For MgBr2 (CdI2 type), we want a band gap of 4.853 eV (within 0.010 eV) and ask which number of layers gives it. Calculations with PBE in Quantum ESPRESSO were used to find out. We did not relax the structures in this step. They had already been relaxed with PBE+D3(BJ). Our choice was restricted to the settings we could actually run, which were 1, 2, 3 and 4 layers.

The run at 4 layers comes out at 4.560 eV. The value from the first run, at the extreme setting, was too low. With only one direction left to go, we moved on to 3 layers. This run gave 4.633 eV. We moved in the right direction, just not far enough. Going on to 1 layer gives 4.855 eV. This meets the target of 4.853 eV within the tolerance, which ends the search.